For BaAlGe (P-6m2), the density should reach 4.038 g/cm³, within 0.040 g/cm³. The share of Ge replaced by Si needed is found with PBE in GPAW 26.7.0. Calculations are available only at 0, 33.3, 66.7 and 100 %.

The search starts at 33.3 %, which gives 4.307 g/cm³. A second run is needed to find the direction, as the value is too high. At 100 % it gives 3.810 g/cm³. A linear estimate from the last two runs puts the target near 69 %. The closest available setting is 66.7 %, which gives 4.062 g/cm³. That is close enough to 4.038 g/cm³. The search needed three runs in all.